# Screening crystals with the zinc-blende structure for a target density of states near the Fermi level

In this exercise, we search 9 crystals with the zinc-blende structure for one with a density of states near the Fermi level of 0.165 states/eV per atom, to within 0.030 states/eV per atom. Each candidate is calculated separately with LDA (VWN) in FLEUR. All calculations start from structures relaxed beforehand with PBEsol. The table below lists the mean atomic mass of each candidate, which is already known.

```
candidate  mean atomic mass (u)
PtGe                     133.86
CuSe                      71.26
TaGe                     126.79
PtSi                     111.58
BiP                      119.98
GaBi                     139.35
GePb                     139.91
NiGe                      65.66
AgSe                      93.42
```

Among crystals with the zinc-blende structure, earlier results show the density of states near the Fermi level mostly falling as the mean atomic mass rises: a higher mean atomic mass usually means a lower density of states near the Fermi level. This guides the search. Starting with CuSe, we get a density of states near the Fermi level of 0.776 states/eV per atom. That is too high, so the next candidate should have a higher mean atomic mass: PtGe, with 133.86 u. It gives 0.425 states/eV per atom. We need a lower result, which points to a higher mean atomic mass. GePb, with 139.91 u, gives 0.174 states/eV per atom. This lies within the tolerance of the target, so we have found our crystal.